## Selecting among crystals of space group R3m by minimum direct gap

The search covers 10 crystals of space group R3m, looking for a minimum direct gap of 1.82 eV with a tolerance of 0.06 eV. Each candidate is calculated separately with rev-vdW-DF2 in Quantum ESPRESSO. All structures were first relaxed with PBE+D3(BJ) and then used for these calculations.

Each candidate comes with a known mean atomic mass, listed here.

| candidate | mean atomic mass (u) |
|---|---|
| ScBi2SbTe6 | 135.0 |
| MoSeS | 69.0 |
| MoS2 | 53.4 |
| ScSb3Te2Se4 | 98.1 |
| WSeS | 98.3 |
| InSe | 96.9 |
| ScBi2SbSe6 | 105.9 |
| WMoSe2S2 | 83.6 |
| Bi2Sb2Te3S3 | 114.0 |
| Bi2Te2Se | 150.4 |

Earlier results for crystals of space group R3m show that those with a higher mean atomic mass mostly have a smaller minimum direct gap, and this guides the choice of candidates. The search opens with Bi2Sb2Te3S3, at 0.42 eV. This is too low, so a crystal with a lower mean atomic mass is next: MoS2, with 53.4 u. It gives 1.78 eV. With this result the crystal sought is found, and no further candidates are examined.